# Biaxial strain in the (0001) plane required for a target mean nearest-neighbour distance in ScAuGe (P6_3mc)

Goal: a mean nearest-neighbour distance of 2.678 Å for ScAuGe (P6_3mc), within 0.002 Å, set by biaxial strain in the (0001) plane. All runs are PBEsol calculations in VASP 6.6.1. Runs are possible only at -1, -0.5, 0, +0.5 and +1 %.

The search begins at 0 %, with a result of 2.659 Å.

The current value is too low, and stretching a crystal usually moves its atoms apart. The search therefore moves to +0.5 %. The result there is 2.668 Å.

The last two runs, joined by a straight line, meet the target at roughly +1.06 %. The next run is at +1 %: 2.678 Å.

With this result inside the tolerance, the search ends. It took three runs.